The aim is to identify, among 9 crystals of space group P4/mmm, one with a Fermi velocity of 8.1 ×10⁵ m/s within 0.3 ×10⁵ m/s. The candidates are calculated one after the other with SCAN in GPAW 26.7.0. All calculations were performed on structures that had been relaxed with PBEsol beforehand. The following table gives the mean atomic mass of the candidates, which is available before any calculation is made.

| candidate | mean atomic mass (u) |
|---|---|
| CoPd | 82.7 |
| CuAu | 130.3 |
| TaAl | 104.0 |
| NiCu | 61.1 |
| CoSi | 43.5 |
| TiGa | 58.8 |
| FePd | 81.1 |
| Ga2FeAu | 98.1 |
| AgAu | 152.4 |

Earlier results for crystals of space group P4/mmm show that those with a higher mean atomic mass mostly have a higher Fermi velocity. This is used to guide the choice of candidates. The search begins with AgAu, and its Fermi velocity is found to be 12.6 ×10⁵ m/s. A crystal with a lower mean atomic mass is needed because the last value is too high. The choice falls on TaAl (mean atomic mass 104.0 u), which gives 6.5 ×10⁵ m/s. The value is too low. The next candidate is therefore CuAu, whose mean atomic mass is higher, at 130.3 u, and for which 10.0 ×10⁵ m/s is obtained. The search closes without a crystal being identified. From the values computed so far and from the guiding rule, a mean atomic mass between 104.0 u and 130.3 u is indicated for the sought crystal. No candidate that remains untried lies within this range. The nearest value, 6.5 ×10⁵ m/s, was found for TaAl.